Candidates from a set of 12 crystals of three elements are calculated in turn, with RPBE in SIESTA 5.4.2, until one has a degree of spin polarisation near the Fermi level within 4 % of 32 %. Values of the mean nearest-neighbour distance from earlier calculations are given below for all candidates.

```
candidate                  mean nearest-neighbour distance (Å)
ZrCrF6 (Fm-3m)                                           2.053
BaIrO3 (cubic perovskite)                                2.222
TiTaO4 (Cmmm)                                            2.023
CoNiO2 (R-3m)                                            2.120
NbCrO4 (Cmmm)                                            2.005
MnCoO2 (R-3m)                                            2.190
Fe2CoPd (P4/mmm)                                         2.542
VCrO4 (Cmmm)                                             1.926
FeNiIr2 (P4/mmm)                                         2.632
BaCo2As2 (I4/mmm)                                        2.594
TiAl2Ag (Heusler)                                        2.800
MnFePt6 (P4/mmm)                                         2.777
```

Among crystals of three elements, a larger mean nearest-neighbour distance has mostly gone with a lower degree of spin polarisation near the Fermi level in earlier results. The choice of candidates follows this.

1. For the first candidate, MnFePt6, the calculated degree of spin polarisation near the Fermi level is 5 %.
2. The result falls short of the target. The next candidate should have a smaller mean nearest-neighbour distance, and Fe2CoPd, at 2.542 Å, is chosen. It yields 56 %.
3. A straight line through the two most recent points reaches the target at a mean nearest-neighbour distance of roughly 2.653 Å. The nearest candidate left is FeNiIr2, at 2.632 Å, and its result is 10 %.
4. A straight line through the last two results puts the target at a mean nearest-neighbour distance of about 2.589 Å. Of the remaining candidates, BaCo2As2 is nearest, with 2.594 Å. It gives 30 %.

The target was 32 %. This crystal meets it within the tolerance, so the search stops here.